This page records a search for the strain along [11-20] under uniaxial stress that brings the transverse strain of HfTeS (P3m1) to −0.19 % (tolerance 0.04 %), using PBE+D3(BJ) as implemented in GPAW. The available settings are limited to -2, -1, +1 and +2 %.

At −2 %, the initial calculation yields 0.37 %.
So far the value is too high. It is known that a crystal that is stretched in one direction usually shrinks across it. The search therefore continues with −1 %, and the result is 0.17 %.
From a linear estimate based on the last two runs, about +0.8 % is expected to give the target. The calculation is therefore run at +1 % and returns −0.18 %.
The result is within the tolerance, so no further runs are needed. The search required three runs in total.

The table below lists each run described above, in the sequence in which it was performed.

\begin{tabular}{lr}
\hline
strain (\%) & transverse strain (\%) \\
\hline
-2 & 0.37 \\
-1 & 0.17 \\
1 & -0.18 \\
\hline
\end{tabular}